Which biaxial strain in the (100) plane gives Ba2CuHgO4 (P4/mmm) a density of 6.423 g/cm³? The tolerance is 0.020 g/cm³. Runs with PET-OMat-S in UPET settle this. Runs are available only at the following settings: 0, +0.8, +1.6 and +2.4 %.

The search starts at 0 %. The value there is 6.596 g/cm³. The value so far is too high. It is known that stretching a crystal usually lowers its density. The next setting is chosen on the side this points to. That setting is +1.6 %. It gives 6.452 g/cm³. The value moved toward the target without reaching it. The next setting is +2.4 %. It yields 6.376 g/cm³. The settings +1.6 % and +2.4 % are neighbours among those available. The target of 6.423 g/cm³ lies between their results. Neither result is within the tolerance. The closer of the two is +1.6 %, with 6.452 g/cm³. A straight line between the two results reaches the target at about +1.91 %.